## Finding the pressure that gives Ga3InSe3S (P3m1) a chosen density

We want to find the pressure at which Ga3InSe3S (P3m1) has a density of 5.33 g/cm³, give or take 0.03 g/cm³. To get there we run r2SCAN+D3(BJ) calculations in GPAW. The settings we can run are 0, 1.5, 3, 4.5 and 6 GPa, and those are the only ones available to us.

We begin at 0 GPa, which gives 4.94 g/cm³. Here the physics tells us where to go: pressure raises the density. Our value is too low, so we step to 1.5 GPa and get 5.17 g/cm³. From the last two runs, a linear estimate says about 2.5 GPa. We go to 3 GPa, as close as we can get, and the result is 5.34 g/cm³. This result is close enough to the target of 5.33 g/cm³, which ends the search.